**Density of states near the Fermi level across crystals that contain phosphorus: search for a target value**

The goal is a density of states near the Fermi level of 0.59 states/eV per atom, with a tolerance of 0.01 states/eV per atom. We go through 8 crystals that contain phosphorus one at a time and calculate the density of states near the Fermi level with optB86b-vdW in VASP. A relaxation with PBE precedes these calculations and supplies the crystal structures. The following table gives the mean atomic mass of the candidates, known before the search.

```
candidate         mean atomic mass (u)
MoP (WC type)                     63.5
ZnGeAsP (R3m)                     61.0
Ta2AsP (Imm2)                    116.9
NbMnP2 (P-3m1)                    52.4
Pd8PI (P-4)                      100.9
SnP (I4mm)                        74.8
Mn2P (P-62m)                      46.9
Ca2SbPS6 (Fm-3m)                  42.5
```

Earlier results for crystals that contain phosphorus show that those with a higher mean atomic mass mostly have a lower density of states near the Fermi level. This guides the choice of the next candidate.

1. For the first candidate, MoP, the calculation yields a density of states near the Fermi level of 0.41 states/eV per atom.
2. Too low, so we turn to Mn2P, whose mean atomic mass of 46.9 u is lower. It gives 0.91 states/eV per atom.
3. A linear estimate from the last two results points to a mean atomic mass near 57.5 u. The closest remaining candidate is ZnGeAsP, at 61.0 u, and it yields 0.23 states/eV per atom.
4. We next calculate NbMnP2, whose mean atomic mass of 52.4 u lies nearest to the estimate of about 53.5 u from a straight line through the last two results. It gives 0.59 states/eV per atom.

That identifies the crystal in question, which ends the search after four runs.